Using VASP 6.6.1 with r2SCAN, runs at several settings were made to find the strain along [001] under uniaxial stress at which the minimum direct gap of SiO2 (Fd-3m) is 6.049 eV, within 0.004 eV. Only the settings 0, +1.2, +2.4 and +3.6 % were available for the runs.

The search begins at +1.2 %, where the result is 6.026 eV. As the value so far is too low and one run gives no direction, a second calculation at +3.6 % was carried out, with the result 5.962 eV. Drawing a straight line through the last two results, the target would be reached at about +0.3 %. The closest setting available is 0 %, and it gives 6.047 eV. This is close enough to the target of 6.049 eV, so the search ended after three runs.